Goal: among 9 crystals of space group I4/mmm, find one with a density of states near the Fermi level of 0.386 states/eV per atom within 0.010 states/eV per atom. The density of states near the Fermi level is computed with r2SCAN+rVV10 in VASP for one candidate after another. I did not relax the structures in this step. They had been relaxed with PBE+D3(BJ) beforehand.

The mean atomic mass is already known for every candidate and is listed below.

\begin{tabular}{lr}
\hline
candidate & mean atomic mass (u) \\
\hline
TiN & 31 \\
LaI2 & 131 \\
CrN & 33 \\
PdAs2 & 85 \\
WGe2 & 110 \\
WP2 & 82 \\
WSi2 & 80 \\
WN & 99 \\
MoN & 55 \\
\hline
\end{tabular}

Earlier results for crystals of space group I4/mmm show that those with a higher mean atomic mass mostly have a lower density of states near the Fermi level. This relation guides the choice among the candidates. Starting with PdAs2, I obtain a density of states near the Fermi level of 0.397 states/eV per atom. Since the result is above the target, I picked a crystal with a higher mean atomic mass: WN, at 99 u. It gives 0.384 states/eV per atom. This crystal meets the criterion, so I stopped after two runs.